# Matching a desired formation energy within a set of crystals that contain bismuth

The task is to pick, from 12 crystals that contain bismuth, a crystal with a formation energy of -2.1887 eV/atom within 0.0900 eV/atom. We calculate the formation energy with PBEsol in GPAW, one candidate at a time. The table below lists the mean nearest-neighbour distance of each candidate, taken from earlier calculations.

```
candidate    structure  mean nearest-neighbour distance (Å)
AlBi3O6             R3                               2.0615
ZnSn5BiAsP2       Amm2                               2.6107
LaAl2BiO6       P4/nbm                               2.0167
SnPbBi2O6          R-3                               2.1684
AlIn3Bi4          P3m1                               2.8453
CuAuBiSb          P3m1                               2.6987
LiHg2Bi        Heusler                               3.1394
K3Bi             Fm-3m                               3.6955
AlBiO3             R3c                               1.9743
Pt2BiP3           P2_1                               2.3601
LaLuBiSb           R3m                               3.0915
Na6BiN           P-6m2                               2.6981
```

In earlier results for crystals that contain bismuth, the mean nearest-neighbour distance and the formation energy mostly rise together, those with a larger mean nearest-neighbour distance having a higher formation energy. We follow this trend in choosing.

A first calculation for Na6BiN yields a formation energy of 0.0715 eV/atom. The result is too high. Following the rule of thumb, we pick AlBiO3, which has a smaller mean nearest-neighbour distance of 1.9743 Å, and obtain -2.1468 eV/atom. AlBiO3 meets the target with -2.1468 eV/atom, after two runs in total.